Data on TaNbV3Mn (R3m): in-plane stress versus biaxial strain in the (0001) plane

Calculations with PBE in VASP were used to determine at which biaxial strain in the (0001) plane the in-plane stress of TaNbV3Mn (R3m) comes to -6.407 GPa, within 0.600 GPa. Runs are available at -2, -1, +1 and +2 % and at no other settings, which means the setting in question can only be one of these.

At +1 %, the first value obtained is 2.756 GPa.

It is known that more stretching needs more tensile stress. With the current value too high, this pointed the search toward -2 %, and the run there gave -6.226 GPa. That is close enough to -6.407 GPa to fall within the tolerance, and no further runs were needed.